We set out to find which pressure gives Si3GeC4 (R3m) a density of 4.175 g/cm³, within 0.030 g/cm³, by calculating with PET-OMAD-S in UPET. Any answer has to come from a short list, since runs are available at 0, 5, 10, 15 and 20 GPa and nowhere in between.

The first run, at 0 GPa, gives 3.765 g/cm³.

Because pressure raises the density, a value that is too low points towards 10 GPa. Running that setting yields 4.043 g/cm³.

On a straight line through the last two points, the target falls at about 14.7 GPa. The closest setting we can use is 15 GPa, and it yields 4.162 g/cm³.

That is within the tolerance, so the search stops here.